# Setting the band gap of Ga2AsP (P-4m2) through the biaxial strain in the (001) plane

Take Ga2AsP (P-4m2). We change its biaxial strain in the (001) plane until the band gap is 1.158 eV, within 0.020 eV. The calculations are G0W0@PBE, done in ABINIT 10.8.3. Before these calculations, the crystal structures had been relaxed. The method for that was PBE. Nothing between the listed points is computed. The available settings are 0, +1, +2 and +3 %.

The search begins at 0 %, which gives 1.301 eV. With the extreme setting yielding an excessive value in the first run, the remaining candidates all lie on a single side. The subsequent calculation at +1 % returns 1.147 eV. That result falls inside the tolerance. The search ends here, with two runs in total.